This workflow searches 15 crystals of space group P-6m2 for one whose volume per atom equals 18.559 Å³ to within 0.600 Å³, calculating candidates one after another with LDA in CP2K. The following table lists the known mean atomic mass of each candidate.

```
candidate  mean atomic mass (u)
Sc2InCuO4                 41.53
TiMoTe2S2                 77.19
Ti4AlGaC2                 39.02
ZrTiN2                    41.78
YSbTe4                   120.18
GeSiC2                    31.18
Y2ScAlO6                  34.57
ZrMoS4                    52.57
In2BiSb3                 133.98
Sc3AlN4                   27.23
Mn2SbAs                   76.64
Zr2PbO3                   72.94
CaGa5                     64.78
Zr2GeO3                   50.51
LaSb2As3                 101.20
```

For crystals of space group P-6m2, a higher mean atomic mass has mostly been found together with a larger volume per atom in earlier results. The search uses this to decide which candidate to calculate next.

Starting the search, CaGa5 is calculated first and gives 19.939 Å³. Since the result lies above the target, a crystal with a lower mean atomic mass is taken next: ZrMoS4, at 52.57 u, which gives 18.722 Å³. Since the result lies within the tolerance around the target of 18.559 Å³, this crystal is the one sought, and the search is complete.